The 12 gallium-doped crystals that contain carbon are searched for a change in volume per atom of 0.40 %, within 0.10 %, by calculating one candidate at a time with r2SCAN in VASP 6.6.1.

Values of distance to the site's neighbours for the candidates, taken from earlier calculations:

\begin{tabular}{lrrr}
\hline
candidate & crystal structure & defect & mean distance to neighbours (Å) \\
\hline
B13C2 & R-3m & Ga-doped, cell of 60 atoms & 2.07 \\
Si4GeSnC4 & I-4 & Ga-doped, cell of 40 atoms & 2.29 \\
Si4GeC3 & P-43m & Ga-doped, cell of 64 atoms & 2.15 \\
Si7Ge6C & R3 & Ga-doped, cell of 28 atoms & 2.41 \\
Si5C & P-6m2 & Ga-doped, cell of 36 atoms & 2.31 \\
MoSiC2 & R3m & Ga-doped, cell of 28 atoms & 2.07 \\
Si4Ge3Sn2C3 & P3m1 & Ga-doped, cell of 36 atoms & 2.12 \\
CaCN2 & R-3m & Ga-doped, cell of 32 atoms & 1.72 \\
HfSiC2 & R3m & Ga-doped, cell of 28 atoms & 2.15 \\
Si6GeC & R3m & Ga-doped, cell of 32 atoms & 2.30 \\
Al6C3N2 & R-3m & Ga-doped, cell of 44 atoms & 1.93 \\
Hf2SnC & P6\_3/mmc & Ga-doped, cell of 32 atoms & 3.17 \\
\hline
\end{tabular}

For gallium-doped crystals that contain carbon, earlier results link a larger distance to the site's neighbours mostly to a smaller change in volume per atom. The search uses this to choose candidates.

Ga-doped Si6GeC comes first and gives -0.27 %.

This is too low, so a crystal with a smaller distance to the site's neighbours comes next: Ga-doped Si4GeC3, with 2.15 Å. It gives 0.36 %.

With the result inside the tolerance of the target, this crystal is the one sought. The search took two runs.